At which pressure does the mean nearest-neighbour distance of TaAlO4 (Cmmm) come to 1.9260 Å, within 0.0020 Å? Calculations with PBEsol in Quantum ESPRESSO answer this. Only the settings 0, 3, 6 and 9 GPa are available for this search.

At 3 GPa, the first calculation gives 1.9321 Å.

The value so far is too high. Since pressure usually brings the atoms closer together, the search moves to 9 GPa, which gives 1.9110 Å.

The last two runs, joined by a straight line, point to about 4.7 GPa. The search takes 6 GPa, the nearest available, and obtains 1.9215 Å.

The search ends without a match. The results for 3 GPa and 6 GPa, two adjacent settings, enclose 1.9260 Å but both miss the tolerance. Of the two, 6 GPa comes closest with 1.9215 Å. Interpolating linearly between them gives an estimate of about 4.7 GPa.